The task is to find, among 13 films that contain tellurium, one with an ionisation energy of 4.58 eV within 0.06 eV. Each candidate is calculated in turn with r2SCAN in VASP. All structures come from an earlier relaxation with PBEsol, a different method.

For each candidate, earlier calculations provide the band gap:

```
candidate,crystal structure,film,band gap (eV)
PdPtTe4(001),P2_1/c,6.6 Å,0.261
Mg3TeSeS(11-20),P3m1,4.2 Å,3.541
Cd2HgTe2Se(11-20),P3m1,9.0 Å,1.472
Sn5Te4Se(11-20),R-3m,8.8 Å,0.600
BaAl2Te4(100),I422,16.9 Å,2.074
Pb4TeSe3(100),C2/m,21.4 Å,0.817
MgZnHg3Te5(100),Imm2,4.5 Å,1.805
GeSn2Te2S(11-20),P3m1,4.2 Å,1.194
SnTe(001),rock salt,18.9 Å,0.423
SnPbTeSe(11-20),R3m,8.7 Å,0.971
Cd5TeSe2S2(100),Imm2,4.3 Å,2.413
HgCdTe2(11-20),R3m,9.2 Å,1.287
MgTe(10-10),wurtzite,11.9 Å,3.099
```

Among films that contain tellurium, a larger band gap has mostly gone with a higher ionisation energy in earlier results, so the search uses this as a guide.

First comes MgZnHg3Te5(100). Its ionisation energy is 5.38 eV. The result lies above the target, so Sn5Te4Se(11-20), whose band gap is smaller at 0.600 eV, is tried. It gives 4.55 eV. That matches the target of 4.58 eV, and the search stops after two runs.